## Finding the strain along [001] under uniaxial stress at which La2TaNbO8 (P2) has a given uniaxial stress

The task is to find the strain along [001] under uniaxial stress at which La2TaNbO8 (P2) has a uniaxial stress of -0.786 GPa. A deviation of 0.200 GPa is allowed. Each run is a calculation with PBEsol, done in Quantum ESPRESSO. Only the following settings can be computed: -1, -0.5, +0.5 and +1 %.

At -1 %, the first calculation gives -1.799 GPa.

The value so far is too low. We know that more stretching needs more tensile stress. So the next setting is -0.5 %, on the side this points to. It gives -0.905 GPa.

This meets the target of -0.786 GPa within the tolerance. The search took two runs.